For ZrHfPb2O6 (R3m), the task is to locate the strain along [0001] under uniaxial stress that gives a volume per atom of 14.549 Å³, with a tolerance of 0.009 Å³. The runs are done with r2SCAN in VASP. The calculations can only be run at the following settings: -0.8, 0, +0.8 and +1.6 %.

At 0 %, the starting point, the result is 14.484 Å³.

Our current result is too low. We know from physics that stretching a crystal usually gives it more volume. This points to +0.8 % as the next setting, and the calculation gives 14.545 Å³. The result therefore meets the target of 14.549 Å³ within the tolerance, and we end the search.